Target mean nearest-neighbour distance of Si7GeSn2 (R3m) and the corresponding biaxial strain in the (0001) plane

Calculations with PBEsol in VASP 6.6.1 were used to find the biaxial strain in the (0001) plane at which Si7GeSn2 (R3m) attains a mean nearest-neighbour distance of 2.418 Å, within 0.002 Å. Runs are restricted to the settings -3, -1.5, 0, +1.5 and +3 %.

At 0 %, the first calculation yielded 2.396 Å.

Because stretching a crystal usually moves its atoms apart, a value that is too low indicates on which side the next setting should lie. Accordingly, +1.5 % was tried, with a result of 2.407 Å.

According to a straight line through the two latest results, the target lies at about +3.0 %. At +3 %, the nearest possible setting, 2.418 Å was obtained.

The target of 2.418 Å was thus met within the tolerance, and no further runs were made.